The aim is to find the biaxial strain in the (001) plane at which MoSiC (I4mm) has a Fermi velocity of 4.31 ×10⁵ m/s, within 0.02 ×10⁵ m/s. Each run is an r2SCAN calculation in the unnamed plane-wave code. Runs can only be done at 0, +1, +2 and +3 %.

A first run at 0 % gives 4.65 ×10⁵ m/s.

The result of the first run, taken at an end of the available settings, is too high. This leaves the settings on one side only. With +2 %, the calculation gives 4.31 ×10⁵ m/s. This result is close enough to the target, so no further run is needed.